## Which of the crystals that contain aluminium has the required band gap

Which of 14 crystals that contain aluminium has a band gap of 1.176 eV, within 0.090 eV? We calculated the band gap for one candidate at a time with r2SCAN in VASP 6.6.1. All structures were relaxed with PBEsol before these calculations. For all candidates the mean atomic mass is already available:

```
candidate,mean atomic mass (u)
AlIn2Sb2As (Imm2),95.84
Al8Co3Ru5 (Pmmm),56.13
AlBN2 (R3m),16.45
AlGaInP3 (Imm2),50.74
Sr3AlN3 (P6_3/m),47.41
Al2NiRh (P4/mmm),53.89
Zr4Al2CN (P312),55.61
Al4CoNi2Ir (Pmmm),59.56
Al3Fe2Ni (P-3m1),41.89
TaAlO4 (Cmmm),45.32
Al6Ni3PtRh2 (Pmm2),61.57
BaAlSiH (P3m1),48.35
YAl2Cu3O6 (C2/m),35.79
TiTaAlC (P6_3mc),66.95
```

Among earlier results for crystals that contain aluminium, those with a higher mean atomic mass mostly have a smaller band gap, which guides the choice here. The search starts with AlGaInP3, giving 1.823 eV. Above the target, hence a higher mean atomic mass: Al6Ni3PtRh2, with 61.57 u, gives 0.000 eV. A straight line through the last two results puts the target at a mean atomic mass of about 54.58 u. Of those left, Al2NiRh comes nearest (53.89 u), and it gives 0.000 eV. No crystal was found. On the evidence gathered and the rule steering the search, the mean atomic mass ought to lie between 50.74 u and 53.89 u, and no untried candidate has a mean atomic mass in that range. The best result was AlGaInP3's, at 1.823 eV.